### Finding the biaxial strain in the (001) plane that gives SrSnO3 (I4/mcm) the wanted density

The aim here is to find the biaxial strain in the (001) plane at which SrSnO3 (I4/mcm) has a density of 6.609 g/cm³, within 0.030 g/cm³. The calculations use r2SCAN in VASP. The available runs cover -3, -1.5, 0, +1.5 and +3 %, and nothing in between or beyond.

The search begins at 0 %, with a result of 6.342 g/cm³.

The value so far is too low. Since stretching a crystal usually lowers its density, the next setting to try is −1.5 %, which gives 6.468 g/cm³.

A linear estimate from the last two runs points to about −3.2 %. We use −3 %, the closest setting available, and get 6.593 g/cm³.

This lands within the tolerance around the target of 6.609 g/cm³, so no further runs are needed.

To keep track, the runs above are listed again in the table, in the same order in which they were made.

| strain (%) | density (g/cm³) |
|---|---|
| 0 | 6.342 |
| −1.5 | 6.468 |
| −3 | 6.593 |